The aim is to find, among 10 crystals that contain selenium, one with a maximum zone-centre phonon frequency without LO shift of 184 cm⁻¹, within 20 cm⁻¹. Candidates are calculated one after another with MACE-MPA-0 in MACE 0.3.16. Earlier calculations give the mean nearest-neighbour distance for each candidate, as listed below.

<table>
<tr><th>candidate</th><th>structure</th><th>mean nearest-neighbour distance (Å)</th></tr>
<tr><td>Cu4TeSeS2</td><td>P-6m2</td><td>2.52</td></tr>
<tr><td>Zn4HgSeS4</td><td>R3m</td><td>2.39</td></tr>
<tr><td>Sc2PbB2Se7</td><td>R32</td><td>2.18</td></tr>
<tr><td>Lu4ZrSe4O4</td><td>C2/m</td><td>2.35</td></tr>
<tr><td>NaLiAl2Se4</td><td>C222_1</td><td>2.47</td></tr>
<tr><td>Mg3Zn2Se5</td><td>C2/m</td><td>2.70</td></tr>
<tr><td>Ge3SeS2</td><td>Immm</td><td>2.73</td></tr>
<tr><td>MgZn5Se6</td><td>Cm</td><td>2.50</td></tr>
<tr><td>LaAuSe2</td><td>Pnnm</td><td>2.61</td></tr>
<tr><td>KLiNb2Se6</td><td>R32</td><td>2.64</td></tr>
</table>

Previous results for crystals that contain selenium suggest a link: a larger mean nearest-neighbour distance mostly comes with a lower maximum zone-centre phonon frequency without LO shift. The choice of candidates follows this.

For a start, NaLiAl2Se4 is taken. Its maximum zone-centre phonon frequency without LO shift is 378 cm⁻¹. The value lies above the target, so the next candidate needs a larger mean nearest-neighbour distance. Mg3Zn2Se5, with 2.70 Å, gives 249 cm⁻¹. That is too high, so the next candidate has a larger mean nearest-neighbour distance: Ge3SeS2, with 2.73 Å. It gives 194 cm⁻¹. This crystal meets the target, which ends the search after three runs.